The question is at which biaxial strain in the (100) plane the maximum atomic spin moment of HfVSe4 (P2/m) reaches 1.57 μB, within 0.01 μB. I answered it with PBEsol calculations in CP2K 2026.2. For the structures I used PBE+D3(BJ) relaxations done in advance, with a different method from the one used here. The only settings I can do runs at are -1.5, -0.75, 0, +0.75 and +1.5 %.

First I tried -0.75 %. That gives 1.51 μB. That falls short of the target. With only one run the direction is unknown, so I checked -1.5 %, which gives 1.46 μB.

A straight line through the last two runs reaches the target at about +0.15 %. The nearest setting I can use is 0 %, which gives 1.54 μB. The straight line through the last two results hits the target around +0.56 %. The closest setting is +0.75 %, and that gives 1.57 μB. Since this is within the tolerance, I ended the search here.